**Searching crystals that contain palladium for a chosen shear modulus**

Using SevenNet-0 in SevenNet 0.13.0, we will calculate the shear modulus of 15 crystals that contain palladium one by one until we find one at 61.95 GPa, allowing a deviation of 1.00 GPa.

Here is the formation energy of every candidate, taken from earlier calculations:

| candidate | structure | formation energy (eV/atom) |
|---|---|---|
| Pd2SiGe | P2_1/m | -0.5056 |
| Li2Pd4BiAsO8 | P4mm | -1.0256 |
| YbPd5 | P6/mmm | -0.4358 |
| Fe3Co4Pd4Pt | Pmm2 | 0.0008 |
| Co6Pd3Ir | Pm | 0.1080 |
| Pd2Pt3 | I4/mmm | 0.0045 |
| Pd4B3 | C2/c | -0.1003 |
| LiCuPd | Imma | -0.2565 |
| ZnPdPb2O6 | R3 | -0.8678 |
| BePdF6 | R-3 | -1.8359 |
| AlInPd | half-Heusler | -0.4957 |
| CoPdSi | Pm | -0.5441 |
| Fe3Co2Pd | P-3m1 | -0.0335 |
| NaAgPdH4 | I-4m2 | -0.0966 |
| InNiCuPd | Pmmm | -0.1975 |

For crystals that contain palladium, earlier results show a common pattern: when the formation energy is higher, the shear modulus is mostly higher as well. Let's use that to pick candidates. The first candidate is AlInPd, and its shear modulus comes out as 12.88 GPa. Because the result is too low, we choose Co6Pd3Ir, whose formation energy of 0.1080 eV/atom is higher. Its result is 61.26 GPa. This crystal matches the target, which ends the search after two runs.